# Worked exercise: setting the transverse strain of LiBeAs (P4/nmm) through the strain along [100] under uniaxial stress

The exercise asked at which strain along [100] under uniaxial stress the transverse strain of LiBeAs (P4/nmm) reached -0.15 %, within 0.02 %. Calculations with PET-OMat-S in UPET 0.3.1 were used to answer it. Runs could be carried out only at -2, -1, +1 and +2 %, so the search was restricted to these settings.

The search started with a run at -2 %, which gave 0.20 %. Given a value that was too high, and given that a crystal that is stretched in one direction usually shrinks across it, the search moved to +1 %. The calculation returned -0.15 %. The value was within the tolerance of the target, which ended the search.